**Selecting from sheets that contain platinum by ionisation energy**

Among 14 sheets that contain platinum, we look for one with an ionisation energy of 5.139 eV within 0.050 eV, calculating candidates one at a time with r2SCAN+D3(BJ) in VASP. Earlier calculations give the following values of mean nearest-neighbour distance for the candidates.

| candidate | form | mean nearest-neighbour distance (Å) |
|---|---|---|
| Pt2SnSe4S2 | 2 layers | 2.4651 |
| PtSeS | 4 layers | 2.4389 |
| PtSnS4 | 2 layers | 2.4222 |
| Zr2PtSnS8 | single layer | 2.4702 |
| PdPt3S8 | single layer | 2.3835 |
| ZrPtSn2Se8 | 2 layers | 2.5814 |
| PtO2 | 2 layers | 2.0342 |
| Pt2Se3S | 2 layers | 2.4532 |
| PtSe2 | 3 layers | 2.5096 |
| Pt2SnS6 | 2 layers | 2.4082 |
| PtSnSe2S2 | 3 layers | 2.4664 |
| HfPt2S6 | single layer | 2.4159 |
| HfPtS4 | 2 layers | 2.4241 |
| PtSn2S6 | 2 layers | 2.4636 |

The choice uses the trend found earlier for sheets that contain platinum: a larger mean nearest-neighbour distance mostly comes with a lower ionisation energy.

For the first candidate, PtO2, the ionisation energy is 7.272 eV.

Too high. The next candidate has a larger mean nearest-neighbour distance: PtSe2, at 2.5096 Å, gives 5.113 eV.

This crystal matches the target of 5.139 eV within tolerance and is the one sought, found after two runs.